The biaxial strain in the (0001) plane that gives HfTiCd2O6 (R3) a chosen band gap

The search varies the biaxial strain in the (0001) plane until the band gap of HfTiCd2O6 (R3) matches 2.329 eV within 0.020 eV, using PBEsol in VASP. Only the settings -1, 0, +1 and +2 % are available for this search.

The initial setting is 0 %, and the result is 2.445 eV.

Too high so far. Since one run cannot show the direction, the search tries +2 % next, which gives 2.220 eV.

The last two runs, joined by a straight line, point to about +1.0 %. The search takes +1 %, the nearest available, and obtains 2.337 eV.

This meets the target of 2.329 eV within the tolerance, so no further run follows.